The question here is which of 12 crystals that contain chromium has a maximum instantaneous d-shell moment of 1.92 μB, within 0.07 μB. The maximum instantaneous d-shell moment was calculated with PBEsol+DMFT in w2dynamics 1.1.5 on the bands of Quantum ESPRESSO 7.5, for one candidate at a time. We did not relax the structures again. They had already been relaxed with PBEsol. DMFT describes the paramagnet at 600 K. From earlier calculations, the maximum lasting d-shell moment of each candidate is known. We list these values here.

```
candidate          max. lasting moment of a d shell (μB)
Cr5Fe (Cmmm)                                       1.106
Hf8Cr (I4/mmm)                                     0.815
Cr2Pd5Pt (I4/mmm)                                  3.953
Cr3Pt2W3 (R32)                                     0.739
SrCrO2 (P4/mmm)                                    3.771
MnCr5 (Cmmm)                                       0.354
Cr2PtW (Ama2)                                      0.726
Cr3Se4 (P-1)                                       3.350
ZrCrMoN3 (Imm2)                                    0.576
CrS (NiAs type)                                    2.858
V8Cr (I4/mmm)                                      0.272
CrCoGe (P6_3/mmc)                                  2.198
```

The choice is guided by earlier results for crystals that contain chromium: those with a larger maximum lasting d-shell moment mostly also have a larger maximum instantaneous d-shell moment.

1. The search begins with Cr5Fe. Its maximum instantaneous d-shell moment is 2.00 μB.
2. This is too high, so the next candidate should have a smaller maximum lasting d-shell moment. We chose Hf8Cr, with a maximum lasting d-shell moment of 0.815 μB, which gives 2.10 μB.
3. The rule of thumb fails for Hf8Cr, whose result lies further from the target. The maximum lasting d-shell moment alone does not determine the outcome, so we proceed with further candidates. Since the result is too high, we moved to a smaller maximum lasting d-shell moment and calculated ZrCrMoN3 (0.576 μB), obtaining 2.01 μB.
4. Fitting a straight line to the last two results gives a maximum lasting d-shell moment of about 0.337 μB for the target. The next candidate is MnCr5 (0.354 μB), the nearest one remaining, which gives 1.98 μB.

This crystal therefore meets the requirement, and no further candidates need to be calculated.